# Finding the pressure that gives GaSb (zinc blende) the wanted Young's modulus

The question here is at which pressure the Young's modulus of GaSb (zinc blende) reaches 82.92 GPa, within 0.50 GPa. I answer it with calculations using PBEsol in VASP. Runs are possible only at the following settings: 0, 1, 2, 3 and 4 GPa.

The first run, at 0 GPa, gives 77.10 GPa.

The value from the first run, taken at an end of the range, was too low. The settings left to try all lie on the same side of it. Of these, 2 GPa is next, with a result of 83.27 GPa.

That is close enough to the target of 82.92 GPa, and the search stops after two runs.

To reach exactly 82.92 GPa, the interpolation between runs suggests about 1.89 GPa.